Using r2SCAN in VASP, we compute the change in volume per atom of 14 gallium-doped crystals one by one until a candidate reaches -0.695 % within 0.100 %. Earlier calculations give the following values of distance to the site's neighbours for the candidates.

| candidate | crystal structure | defect | mean distance to neighbours (Å) |
|---|---|---|---|
| HfSiC2 | R3m | Ga-doped, cell of 28 atoms | 2.1460 |
| GeSnO4 | P-42_1m | Ga-doped, cell of 24 atoms | 1.9902 |
| TlPbI3 | Cmcm | Ga-doped, cell of 30 atoms | 3.0276 |
| Cu2HgSiTe4 | I-42m | Ga-doped, cell of 32 atoms | 2.6239 |
| ZrSiC2 | R3m | Ga-doped, cell of 28 atoms | 2.1540 |
| Si7Ge | P2_1/m | Ga-doped, cell of 32 atoms | 2.3916 |
| AlAgO2 | P6_3/mmc | Ga-doped, cell of 32 atoms | 1.9769 |
| Ba5Al5Pb | P-6m2 | Ga-doped, cell of 33 atoms | 2.6871 |
| ZnCuAgSiTe4 | I-4 | Ga-doped, cell of 32 atoms | 2.6323 |
| MgCdS2 | R-3m | Ga-doped, cell of 28 atoms | 2.6476 |
| Zr3Ge3N8 | C2 | Ga-doped, cell of 28 atoms | 2.0185 |
| SiGe | zinc blende | Ga-doped, cell of 32 atoms | 2.4263 |
| Si5SnC6 | Cm | Ga-doped, cell of 24 atoms | 2.0021 |
| TiN | rock salt | Ga-doped, cell of 32 atoms | 2.0963 |

The choice of candidates follows a trend seen in earlier results for gallium-doped crystals. In these, a larger distance to the site's neighbours usually comes with a smaller change in volume per atom.

For Ga-doped Si5SnC6, the first candidate, the calculation gives 1.627 %.

Since the result is too high, the next candidate has a larger distance to the site's neighbours. Ga-doped MgCdS2 (2.6476 Å) gives -0.746 %.

The crystal thus meets the target of -0.695 %, and no further candidate is needed.